### Selection of a crystal with a given maximum zone-centre phonon frequency without LO shift from crystals of space group P2_1

Sought is a crystal among 11 crystals of space group P2_1 whose maximum zone-centre phonon frequency without LO shift is 270.5 cm⁻¹ (within 10.0 cm⁻¹). Candidates are calculated one after the other with PET-OMat-S, using UPET.

For reference, volume per atom is listed below for all candidates, taken from calculations made earlier.

```
candidate  volume per atom (Å³)
Pd2Sb2PI                   22.8
Pd2Sb2PBr                  21.7
Ru2SiGe                    14.0
GaFe2N                     11.0
Ni2AsPS2                   14.8
HfNbO4                     11.5
Re2SiGe                    14.5
PdMoSi2                    14.4
NiMoSi2                    13.2
Na5YSe2S2                  26.3
Co2GeSeS2                  14.7
```

For crystals of space group P2_1, earlier results indicate that the maximum zone-centre phonon frequency without LO shift is mostly lower when the volume per atom is larger. This trend was applied when selecting candidates.

First, PdMoSi2 is tried, giving 395.5 cm⁻¹.

The value lies above the target, and a candidate with a larger volume per atom is taken: Pd2Sb2PBr (21.7 Å³), which gives 282.6 cm⁻¹.

Following a straight line through the last two results, a volume per atom of about 22.5 Å³ should fit. Pd2Sb2PI, with 22.8 Å³, is the nearest remaining and gives 264.3 cm⁻¹.

This crystal matches the target of 270.5 cm⁻¹ within the tolerance and is taken as the result of the search.